Tuning the lattice parameter b of TiRu2WO8 (Cmm2) by varying the share of O replaced by F

At what share of O replaced by F does the lattice parameter b of TiRu2WO8 (Cmm2) reach 6.782 Å, to within 0.008 Å? We answer this with calculations using PET-MAD-S 1.6 in UPET 0.3.1. The runs are restricted to 0, 3.12, 6.25 and 12.5 %, and no other settings can be used.

Starting at 0 %, we obtain 6.750 Å. At the extreme setting the value is too low. With no setting further out to try, the search has to continue on the opposite side, and 3.12 % is the next candidate. Its result is 6.786 Å. The target of 6.782 Å is reached at 3.12 %, which gives 6.786 Å. This took two runs. An interpolation between the runs suggests that the value would be exactly 6.782 Å at roughly 2.77 %.